Our goal is to find, among 11 crystals that contain lanthanum, a crystal with a maximum zone-centre phonon frequency without LO shift of 641.57 cm⁻¹, to within 40.00 cm⁻¹. The maximum zone-centre phonon frequency without LO shift is calculated with PBE+D3(BJ) in CP2K, one candidate at a time. Each candidate's volume per atom is already known from earlier calculations, and the table collects them:

```json
[
  {"candidate": "LaCuO2 (R-3m)", "volume per atom (Å³)": 18.26},
  {"candidate": "LaAlS3 (I-4m2)", "volume per atom (Å³)": 25.51},
  {"candidate": "LaAlSe3 (I-4m2)", "volume per atom (Å³)": 29.31},
  {"candidate": "LaPb3 (Cu3Au type)", "volume per atom (Å³)": 29.71},
  {"candidate": "LaZnCu (Imm2)", "volume per atom (Å³)": 20.53},
  {"candidate": "LaAlTe3 (I-4m2)", "volume per atom (Å³)": 36.36},
  {"candidate": "LaB2 (I4/mmm)", "volume per atom (Å³)": 18.58},
  {"candidate": "LaP (rock salt)", "volume per atom (Å³)": 26.99},
  {"candidate": "LaInTe3 (P3m1)", "volume per atom (Å³)": 37.51},
  {"candidate": "LaB6 (Pm-3m)", "volume per atom (Å³)": 10.06},
  {"candidate": "LaAlTe3 (P3m1)", "volume per atom (Å³)": 35.03}
]
```

For crystals that contain lanthanum, earlier results suggest that a larger volume per atom mostly goes with a lower maximum zone-centre phonon frequency without LO shift. That tells us which candidate to try.

The first candidate is LaPb3, which gives 120.21 cm⁻¹. This is below the target. The next crystal is LaCuO2, whose volume per atom of 18.26 Å³ is smaller. It gives 635.56 cm⁻¹. This is the crystal we were looking for, so the search ends here.